Runs with r2SCAN in VASP are used to find the biaxial strain in the (0001) plane that brings the mean nearest-neighbour distance of Zr2HfNb2N5 (R3m) to 2.224 Å, within 0.001 Å. Calculations are available only at -1.6, -0.8, 0, +0.8 and +1.6 %.

The first run, at 0 %, gives 2.235 Å. So far the result is too high, and stretching a crystal usually moves its atoms apart. The search therefore continues with −1.6 %, giving 2.224 Å. That lies close enough to the target of 2.224 Å, and the search stops here.